### Determination of the share of S replaced by Se at which Mg3ZnS4 (Pm-3m) attains a target mean nearest-neighbour distance

The question addressed here was at which share of S replaced by Se the mean nearest-neighbour distance of Mg3ZnS4 (Pm-3m) would equal 2.70 Å to within 0.01 Å. It was answered with SevenNet-l3i5 calculations in SevenNet 0.13.0. The grid of settings comprised 0, 25, 50, 75 and 100 % only.

At 0 %, the initial calculation yielded 2.60 Å.

A value that was too low came from the first run, which used an extreme setting. The remaining settings all lay on one side, so 50 % was taken next, with a result of 2.66 Å.

The straight line through the previous two runs crossed the target at about 83 %. At 75 %, the setting nearest to this, the value was 2.70 Å.

This was within the tolerance, and the search ended.